We searched for the biaxial strain in the (001) plane that brings the volume per atom of TeSe5 (C2) to 25.2 Å³ within 0.1 Å³, using PBE+D3(BJ) in VASP. We can run at -2.4, -1.2, 0, +1.2 and +2.4 % and at no other setting.

Starting at 0 %, we obtain 25.7 Å³. -2.4 % is run next, because the value is too high and stretching a crystal usually gives it more volume. It gives 24.8 Å³. A straight line through the last two runs reaches the target near -1.3 %. The nearest available setting, -1.2 %, gives 25.2 Å³. The result is within tolerance, which ends the search after three runs.